The density of CrFeSi2 (P2_1) was calculated with VASP 6.6.1 at the PBEsol level for several values of the strain along [100] under uniaxial stress, until a value of 5.990 g/cm³ was reached within 0.005 g/cm³. No runs are possible at settings other than -1.5, 0, +1.5 and +3 %.

The first calculation, performed at 0 %, yielded 6.054 g/cm³. The value obtained so far was too high. Since stretching a crystal usually lowers its density, the search moved to +1.5 %, which gave 6.014 g/cm³. A linear estimate from the previous two runs suggests +2.4 %. Accordingly, +3 % was chosen as the nearest available setting, yielding 5.991 g/cm³. The target of 5.990 g/cm³ is thus met within the tolerance, and the search was concluded after three runs.